The question here is the strain along [001] under uniaxial stress at which the minimum direct gap of Cs2Au2I3Cl3 (Fmm2) comes to 1.059 eV, within 0.020 eV. It is answered by calculations with PBE in VASP 6.6.1. Calculations can be done at -3.6, -2.4, -1.2 and 0 % and at no other setting.

The search begins at -2.4 %, with a result of 0.844 eV.

The result falls short of the target, and a single run gives no direction. A second run at 0 % yields 1.103 eV.

The target is bracketed by the runs at -2.4 % and 0 %. A run at -1.2 %, in between, gives 0.984 eV.

The results for the adjacent settings -1.2 % and 0 % enclose 1.059 eV, yet each lies outside the tolerance. The closest result belongs to 0 % and amounts to 1.103 eV. Joining the two results by a straight line gives an estimate of about -0.4 % for the target.